Calculations with PBE+D3(BJ) in VASP are used to find, among 12 sheets that contain tellurium, one whose minimum direct gap is 1.5 eV within 0.1 eV. Candidates are taken one at a time.

Values of the mean nearest-neighbour distance for all candidates, obtained in earlier calculations, are collected in the table below.

\begin{tabular}{lrr}
\hline
candidate & form & mean nearest-neighbour distance (Å) \\
\hline
Sc2Te2Se & 2 layers & 2.82 \\
SbAsTeSe2 & parallel, Se over Se & 2.77 \\
GaIn5Te3Se3 & single layer & 2.65 \\
BiAsTeSe2 & turned 180°, Te over Bi & 2.83 \\
Bi2SbAsTe5Se & 2 layers & 2.95 \\
Sc2Sb2Te5Se & single layer & 2.88 \\
GaTe & parallel, Te over Te & 2.56 \\
Sb2Te2Se & parallel, Te over Sb & 2.95 \\
SbAsTe2Se & single layer & 2.88 \\
Bi2Sb2Te4SeS & single layer & 2.93 \\
BiSb5Te6Se3 & single layer & 2.98 \\
In2Te5 & single layer & 2.83 \\
\hline
\end{tabular}

For sheets that contain tellurium, previous results indicate that the mean nearest-neighbour distance and the minimum direct gap tend to move in opposite directions, a larger mean nearest-neighbour distance mostly accompanying a smaller minimum direct gap. The next candidate is chosen with this in mind.

1. Beginning with Bi2Sb2Te4SeS, the result is 1.0 eV.
2. This is too low, so the next candidate has a smaller mean nearest-neighbour distance: SbAsTeSe2, with 2.77 Å. It gives 0.5 eV.
3. This goes against the rule of thumb: SbAsTeSe2 lies further from the target, showing that mean nearest-neighbour distance is not the whole story. The search goes on. Since the result falls short of the target, GaTe is chosen next for its smaller mean nearest-neighbour distance of 2.56 Å. Its value is 1.5 eV.

Being within the tolerance, this crystal satisfies the search, and no further candidates are examined.